Pressure as a control on the volume per atom of W2SeS3 (P3m1)

The task was to find the pressure that brought the volume per atom of W2SeS3 (P3m1) to 17.00 Å³, within 0.06 Å³. Calculations were done with PET-OMat-S+D3(BJ) in UPET 0.3.1. The available runs covered 0, 1.5, 3 and 4.5 GPa and no other settings.

Starting at 0 GPa, we obtained 18.18 Å³. 1.5 GPa came next and gave 17.69 Å³. It was chosen because the value had been too high and pressure lowers the volume per atom.

A linear estimate from the last two runs put the target near 3.6 GPa, so we ran at 3 GPa, the closest setting available. It gave 17.31 Å³. Following a straight line through the previous two runs to about 4.2 GPa, we ran at the nearest setting, 4.5 GPa, and obtained 17.01 Å³. This met the target: at 4.5 GPa, the result was 17.01 Å³, reached in four runs.